# Finding the biaxial strain in the (0001) plane at which AlGa2InO6 (R3) has the desired static permittivity

For AlGa2InO6 (R3), the biaxial strain in the (0001) plane is sought at which the static permittivity equals 12.83 to within 0.10. The calculations use PBEsol in VASP. Calculations are possible at -2.4, -1.2, 0, +1.2 and +2.4 % and at no other settings.

The search begins at 0 %, with a result of 13.99.

The value is too high, but a single run does not indicate the direction. A second run at +2.4 % gives 15.67.

Drawing a straight line through the last two results places the target at about -1.7 %. The run is made at -1.2 %, the nearest setting, and gives 13.37.

By a linear estimate from the last two runs, the target lies near -2.0 %. The closest available setting, -2.4 %, gives 12.86.

This value meets the tolerance, and no further runs are needed.